Among 11 crystals that contain indium, I look for one with a bulk modulus of 130 GPa, within 5 GPa, calculating one candidate at a time with SevenNet-0 in SevenNet. Earlier calculations give the formation energy for each candidate, listed below.

```
candidate,formation energy (eV/atom)
Ga5InSb6 (R3),-0.1313
Sc2Al3InCu3O12 (Cm),-2.2073
YAlIn2N4 (Cmmm),-0.5391
Ga4InSb2P3 (Cm),-0.2341
In2Ni3Pd (I4mm),-0.1211
In3As2P (Imm2),-0.2235
YInCd2O5 (P6_3/mmc),-1.8891
NaInSe (P4/mmm),-0.4696
In2SbAs (P-4m2),-0.1635
ScInCu2O4 (P2/m),-1.7876
Sc2GaInO6 (P-3m1),-2.5107
```

The choice follows a trend from earlier results for crystals that contain indium: a higher formation energy mostly comes with a lower bulk modulus.

First comes In3As2P. Its bulk modulus is 46 GPa.

That is too low, so I take a crystal with a lower formation energy next: ScInCu2O4, whose formation energy is -1.7876 eV/atom. It gives 130 GPa.

This lies within the tolerance, so the search ends with this crystal after two runs.